The task was to identify which of 11 crystals of space group P-1 has a formation energy of -2.11 eV/atom within 0.10 eV/atom. The formation energy was computed successively for individual candidates with PBE in VASP. For each candidate, the volume per atom is already available from earlier calculations and is given in the table below.

\begin{tabular}{lr}
\hline
candidate & volume per atom (Å³) \\
\hline
Bi3AsO7 & 14.8 \\
Ta2NbMoO8 & 11.9 \\
V4HCl & 12.1 \\
AgGeF6 & 14.4 \\
Zr2HfTiO8 & 12.4 \\
CuWSe4 & 22.3 \\
In12Fe5Co2 & 18.9 \\
Rb4SnO4 & 23.7 \\
V2HgP4O14 & 12.9 \\
Na2CuW2O8 & 12.8 \\
HfSiGePbO8 & 11.3 \\
\hline
\end{tabular}

Earlier results for crystals of space group P-1 show that those with a larger volume per atom mostly have a higher formation energy. This trend was used to guide the choice among the candidates.

For Bi3AsO7, the first candidate, the calculation yields -1.23 eV/atom. The value lies above the target. The next candidate, HfSiGePbO8, has a smaller volume per atom of 11.3 Å³ and gives -2.02 eV/atom. The result lies within the tolerance, and this crystal is therefore the one sought.